Among 12 films with (11-20) faces, a crystal with an electron affinity of 4.86 eV is sought, within a tolerance of 0.09 eV. Each candidate is calculated in turn, with PBEsol+D3(BJ) in GPAW 26.7.0. All calculations start from geometries relaxed with r2SCAN.

For each candidate, the band gap is available from earlier work and is summarised here.

| candidate | crystal structure | film | band gap (eV) |
|---|---|---|---|
| MgBeSe2(11-20) | P3m1 | 9.7 Å | 2.9 |
| InBP2(11-20) | R3m | 3.6 Å | 1.2 |
| ZnCdSe2(11-20) | P3m1 | 12.4 Å | 1.4 |
| Ga2AsN(11-20) | P3m1 | 5.4 Å | 0.6 |
| AlInSbP(11-20) | R3m | 8.5 Å | 1.1 |
| MgHg2Te2S(11-20) | P3m1 | 6.7 Å | 1.1 |
| AlBN2(11-20) | P3m1 | 5.7 Å | 2.4 |
| Cs2O(11-20) | R-3m | 18.6 Å | 0.8 |
| Ga2AsP(11-20) | R3m | 5.9 Å | 0.3 |
| ZnHgTeSe(11-20) | P3m1 | 6.5 Å | 1.4 |
| Zn3SeS2(11-20) | P3m1 | 5.8 Å | 2.3 |
| Al2InP3(11-20) | P3m1 | 6.0 Å | 0.6 |

For films with (11-20) faces, previous results indicate that the electron affinity is mostly smaller when the band gap is larger. This is used to order the candidates.

For Zn3SeS2(11-20), the first candidate, the calculation gave 3.65 eV. As the value is too low, the search moved to a smaller band gap, choosing ZnCdSe2(11-20) (1.4 eV). The calculation gave 4.32 eV. Too low. Following the rule of thumb, AlInSbP(11-20) was chosen next for its smaller band gap of 1.1 eV, and it gave 3.88 eV. For AlInSbP(11-20), the result moved in the wrong direction. This shows that the band gap is not all that matters. The search continues with the remaining candidates. As the value is too low, the search moved to a smaller band gap, choosing Ga2AsP(11-20) (0.3 eV). The calculation gave 4.88 eV. The result matches the target of 4.86 eV, so this is the crystal that was looked for. The search took four runs.